## Setting the mean nearest-neighbour distance of Ba2HfTiO6 (P4/mmm) by biaxial strain in the (110) plane

Calculations with LDA in VASP 6.6.1 are used to locate the biaxial strain in the (110) plane at which the mean nearest-neighbour distance of Ba2HfTiO6 (P4/mmm) equals 2.138 Å to within 0.002 Å. Runs are available only at -1.6, -0.8, 0, +0.8 and +1.6 %.

At 0 %, the starting point, the result is 2.155 Å. The last result is too high. Given that stretching a crystal usually moves its atoms apart, the search continues with -1.6 %. The result there is 2.138 Å. The search is complete after two runs, since this value is within the tolerance.